# Candidates among crystals of space group F-43m for a required band gap

The task is to find, among 11 crystals of space group F-43m, one whose band gap equals 4.569 eV within 0.200 eV. Each candidate is calculated in turn with Quantum ESPRESSO at the PBE level. The calculations were performed on structures previously relaxed at the PBEsol level. Each candidate is listed with its mean atomic mass, which is known beforehand.

```
candidate   mean atomic mass (u)
CoNiCuRu                      71
ZrSiO4                        31
TiSiO4                        23
Lu4MgHgS8                     84
KLaZrBiO6                     57
ZrZnNi4                       65
Mg4TiSiO8                     22
HfSiO4                        45
BaSrNiSbO6                    50
Mg4SiPbO8                     33
MgTaZnRe                     114
```

In earlier results for crystals of space group F-43m, the mean atomic mass and the band gap mostly change in opposite directions: a higher mean atomic mass is accompanied by a smaller band gap. The choice of candidates follows this trend. The search is begun with ZrZnNi4, for which 0.000 eV is obtained. As the value lies below the target, Mg4TiSiO8 is selected, having a lower mean atomic mass of 22 u. It gives 4.698 eV. The crystal looked for is thus identified, its result matching the target of 4.569 eV.